Consider 16 crystals that contain cadmium. Using PBE in VASP, we calculate the volume per atom candidate by candidate until one reaches 10.60 Å³ within 1.00 Å³. We begin with the mean atomic mass, already known for each candidate and collected in the table.

| candidate | structure | mean atomic mass (u) |
|---|---|---|
| Li4Ga2CdPd | R3m | 48 |
| Cd6TeSe3S2 | Cm | 92 |
| Cd4Au | Ccce | 129 |
| TiCd2SiO6 | P4/mmm | 40 |
| CdPb3Se4 | Pm-3m | 131 |
| Mg2Cd3Te4S | Cm | 93 |
| Cd5PbTe5Se | P3m1 | 124 |
| Cd3SeC | Pmmm | 86 |
| Be5CdO6 | Cm | 21 |
| BaCdSn2O6 | R3 | 58 |
| Y6CdNi2 | Immm | 85 |
| Cs2CdPbBr5Cl | P4/mmm | 102 |
| Cd6SiGeO2 | Imm2 | 81 |
| Ba4Mn2Cd3As6 | Cmcm | 96 |
| BaCd3Fe8 | I4_1/amd | 77 |
| CdFe5O8 | F-43m | 37 |

To guide the choice, we use what earlier results for crystals that contain cadmium show, namely that a higher mean atomic mass usually comes with a larger volume per atom. First we calculate BaCdSn2O6 and obtain a volume per atom of 15.06 Å³. We are above the target and therefore move to a lower mean atomic mass. For TiCd2SiO6, at 40 u, we find 10.57 Å³. So the answer is TiCd2SiO6, with 10.57 Å³, found after two runs.